The biaxial strain in the (001) plane is adjusted until the minimum direct gap of AlGaIn2O6 (Cm) lies within 0.02 eV of 1.91 eV. Each run uses PBEsol as implemented in Quantum ESPRESSO 7.5. Each calculation must use one of the settings -0.75, 0, +0.75 and +1.5 %. Settings outside this list are not available.

The search begins at 0 %, which gives 2.09 eV. This value is too high. A single run does not show which way to go, so a second run is made at -0.75 %. It gives 2.19 eV. Following a straight line through the two latest results, the target should lie near +1.35 %. The run is made at +1.5 % and yields 1.87 eV. The runs at 0 % and +1.5 % enclose the target. The intermediate setting +0.75 % gives 1.98 eV. The target of 1.91 eV lies between the results for +0.75 % and +1.5 %. These two settings are neighbours among those available. Neither result lies within the tolerance. The closer of the two is +1.5 %, with 1.87 eV. A straight line between the two results reaches the target at about +1.23 %.

The table below lists every run described above, in the order in which it was made.

| strain (%) | minimum direct gap (eV) |
|---|---|
| 0 | 2.09 |
| -0.75 | 2.19 |
| 1.5 | 1.87 |
| 0.75 | 1.98 |